This entry seeks, among 8 crystals that contain hafnium, one with a band gap of 2.20 eV, within 0.08 eV. The band gap is calculated for one candidate at a time with PBE in CP2K. All structures were first relaxed with r2SCAN. The mean atomic mass of each candidate is already known:

<table>
<tr><th>candidate</th><th>structure</th><th>mean atomic mass (u)</th></tr>
<tr><td>Ba3HfTi2O9</td><td>P-3m1</td><td>55</td></tr>
<tr><td>HfTiSn2O6</td><td>Fm-3m</td><td>56</td></tr>
<tr><td>HfNb3Mo2C3</td><td>P3m1</td><td>76</td></tr>
<tr><td>Y2HfGeO7</td><td>Cm</td><td>49</td></tr>
<tr><td>HfRhSn</td><td>P-62m</td><td>133</td></tr>
<tr><td>ZrHfSi2O8</td><td>Pmmm</td><td>38</td></tr>
<tr><td>HfMo5CN5</td><td>P3m1</td><td>62</td></tr>
<tr><td>Hf5TaCN5</td><td>P3m1</td><td>96</td></tr>
</table>

Earlier results for crystals that contain hafnium show that those with a higher mean atomic mass mostly have a smaller band gap. This guides the choice among the candidates.

The first candidate is Ba3HfTi2O9, with a band gap of 2.10 eV.

The value is below the target. A candidate with a lower mean atomic mass, Y2HfGeO7 at 49 u, gives 2.19 eV.

With this result, the crystal sought has been found, and the search stops after two runs.